Calculations with PBE in VASP are used to determine the pressure at which the volume per atom of In2PN (P3m1) equals 20.74 Å³, within a tolerance of 0.04 Å³. Runs are available at 0, 1, 2 and 3 GPa and at no other settings.

Starting at 0 GPa, the value comes out as 20.99 Å³. The value obtained so far is too high. Since pressure lowers the volume per atom, the next run uses 2 GPa, which gives 20.47 Å³.

The last two runs suggest, by a linear estimate, a setting of about 1.0 GPa. The closest one available is 1 GPa, and it yields 20.72 Å³. The target of 20.74 Å³ is reached at 1 GPa, with 20.72 Å³, after three runs in total.